Which of 15 crystals that contain antimony has a bulk modulus of 85 GPa, to within 2 GPa? The bulk modulus is obtained candidate by candidate from LDA calculations in CP2K 2026.2. The mean nearest-neighbour distance of every candidate is known from earlier calculations and is given in the following table.

| candidate | structure | mean nearest-neighbour distance (Å) |
|---|---|---|
| Al3GaSb2As2 | Pm | 2.4913 |
| Bi3SbS6 | R3m | 2.7485 |
| Al6SbAs4P | C222 | 2.4255 |
| GaB3Sb4 | P-43m | 2.3246 |
| AlGa2SbP2 | Imm2 | 2.4080 |
| Al4Sb3As | Pm-3m | 2.7803 |
| Ge2Sb2Se5 | P-3m1 | 2.7672 |
| Zn2SbI | P3m1 | 2.5993 |
| AlIn3Sb3P | R3m | 2.5685 |
| CsRbAgSbCl6 | F-43m | 2.8026 |
| B4Sb3As | P-43m | 2.1539 |
| Al3GaSbAs3 | R3m | 2.4584 |
| In3SbP2 | P3m1 | 2.5699 |
| Al4Bi2SbAs | P-42m | 2.5672 |
| BiSbTeSe2 | P2/m | 2.8852 |

For crystals that contain antimony, previous results show a lower bulk modulus in most cases where the mean nearest-neighbour distance is larger. This relation directs the search. The initial calculation, for Al6SbAs4P, yields 73 GPa. A result below the target calls for a crystal with a smaller mean nearest-neighbour distance. The next candidate, GaB3Sb4 (2.3246 Å), gives 91 GPa. A straight line through the last two results places the target at a mean nearest-neighbour distance of about 2.3582 Å. Of the remaining candidates, AlGa2SbP2 comes closest (2.4080 Å) and gives 76 GPa. The search ended without a match. The results so far and the rule that guided the search place the wanted crystal at a mean nearest-neighbour distance between 2.3246 Å and 2.4080 Å, but none of the untried candidates lies in that range. The closest result was that of GaB3Sb4, at 91 GPa.